A band gap of 3.002 eV, within 0.200 eV, is to be found among 14 crystals of space group C2 that contain oxygen. Calculations with HSE06 in VASP are carried out for one candidate at a time. Prior to these calculations, the structures had been relaxed with PBE. The mean atomic mass of each candidate is already known and is listed in the table below.

\begin{tabular}{lr}
\hline
candidate & mean atomic mass (u) \\
\hline
LuScSi2O7 & 35.3 \\
TiGe2O6 & 32.1 \\
HfSi2O6 & 36.7 \\
HfSi3O8 & 32.6 \\
TiSi2O6 & 22.2 \\
ZrSi2O6 & 27.0 \\
Li4AlGa2InO8 & 27.3 \\
Ti2GeO6 & 29.4 \\
Na2BiSbO4 & 55.1 \\
MgScHfIn5O12 & 50.7 \\
GeSnO4 & 42.6 \\
TiWBi2O8 & 64.8 \\
LiScBi2O7 & 52.9 \\
YInSi2O7 & 33.8 \\
\hline
\end{tabular}

For crystals of space group C2 that contain oxygen, a higher mean atomic mass has mostly been found to go with a smaller band gap in earlier results, and the choice of the next candidate is guided accordingly.

As the first candidate, Ti2GeO6 is taken. Its band gap comes out as 5.335 eV. To lower the result, a crystal with a higher mean atomic mass is required, and GeSnO4, with 42.6 u, is selected. It gives 4.063 eV. If the last two results are joined by a straight line, the target corresponds to a mean atomic mass of about 53.6 u. Among the remaining crystals, LiScBi2O7, at 52.9 u, lies nearest. It yields 1.927 eV. From a straight line through the two most recent results, a mean atomic mass of about 47.7 u is expected to meet the target. The next candidate is MgScHfIn5O12, whose mean atomic mass of 50.7 u comes closest, and the result is 3.082 eV. With this, the crystal that was sought has been found.